# Finding the biaxial strain in the (001) plane that gives RuOsB4 (Pmm2) a chosen volume per atom

This search uses r2SCAN in the unnamed plane-wave code to find the biaxial strain in the (001) plane at which RuOsB4 (Pmm2) reaches a volume per atom of 9.34 Å³ within 0.03 Å³. Keep in mind that the search is limited to the settings -2, -1, 0, +1 and +2 %, because runs can only be carried out at these.

A first run at 0 % returns 9.06 Å³.

The result so far is too low. Since stretching a crystal usually gives it more volume, the next setting should lie on the side that corrects this, so we ran +2 %, which gave 9.35 Å³. The value is within the tolerance, which completes the search after two runs.